# Searching crystals of space group P4/mmm that contain bromine for a wanted band gap

Goal: a band gap of 2.7 eV, within 0.1 eV, among 8 crystals of space group P4/mmm that contain bromine. Method: PBE+D3(BJ) in GPAW 26.7.0, applied to one candidate after another. The table gives the known mean atomic mass of each candidate:

| candidate | mean atomic mass (u) |
|---|---|
| K2ZnH2Br2 | 44 |
| SrLi4Se2Br2 | 48 |
| SrLi4S2Br2 | 38 |
| K2SrH2Br2 | 47 |
| Rb5PBr2 | 77 |
| CuBr2 | 74 |
| K2CdH2Br2 | 50 |
| K2CaH2Br2 | 40 |

The trend holds within crystals of space group P4/mmm that contain bromine. Earlier results link a higher mean atomic mass to a smaller band gap in most cases. So the mean atomic mass guides the choice.

1. The first candidate is CuBr2. Its band gap comes out as 0.0 eV.
2. The result is too low. K2ZnH2Br2 has a lower mean atomic mass, namely 44 u. It comes out at 0.8 eV.
3. Too low. The next choice is SrLi4S2Br2, whose mean atomic mass is lower, at 38 u. Its result is 2.6 eV.

The target was 2.7 eV. This crystal meets it, so the search stops here.